The density of InBN2 (R3m) was calculated with CP2K 2026.2 at the PBE level for several values of the pressure, until a value of 5.905 g/cm³ was reached within 0.020 g/cm³. Runs can be performed only at the settings 0, 2, 4 and 8 GPa, and no intermediate values are accessible.

A value of 5.859 g/cm³ resulted from the initial run at 0 GPa. The value obtained so far was too low. Since pressure raises the density, the search moved to 2 GPa, which gave 5.934 g/cm³. The search ends without a suitable setting. The target of 5.905 g/cm³ lies between the results for the neighbouring settings 0 GPa and 2 GPa, but neither of them is within the tolerance. The closest result, 5.934 g/cm³, is obtained with 2 GPa. Linear interpolation between the two results places the target at approximately 1.2 GPa.